Target band gap among crystals that contain arsenic

Using PBE0 in VASP, we look through 14 crystals that contain arsenic one by one for a band gap of 1.609 eV, within 0.070 eV. For the structures, we used geometries relaxed with PBEsol.

The mean atomic mass of all candidates is already available, as shown in the following table.

```
candidate,structure,mean atomic mass (u)
In7As3P4,Cm,82
Al5InAs6,P3m1,58
CrAs4H12ICl2,C2/m,28
Au3AsS3,R3c,109
Ga2AsP,R3m,61
In6As5P,P3m1,91
GaInAsP,R3m,73
Al2SbAs,Pmn2_1,63
Li3As,P6_3/mmc,24
InAs,wurtzite,95
Al3AsP2,Imm2,36
In3AsP2,I-4m2,80
Ga4As3P,Pc,67
MgSiAs2,I-42d,51
```

The choice is guided by earlier results for crystals that contain arsenic, in which candidates with a higher mean atomic mass mostly have a smaller band gap.

We start with CrAs4H12ICl2, which gives 3.372 eV. Too high, then, so we look for a higher mean atomic mass and pick InAs (95 u). The result is 1.073 eV. From a straight line through the last two results, the mean atomic mass we want is about 79 u. The nearest remaining candidate is In3AsP2 (80 u), giving 1.645 eV. That makes this the crystal we were after, and the search is complete.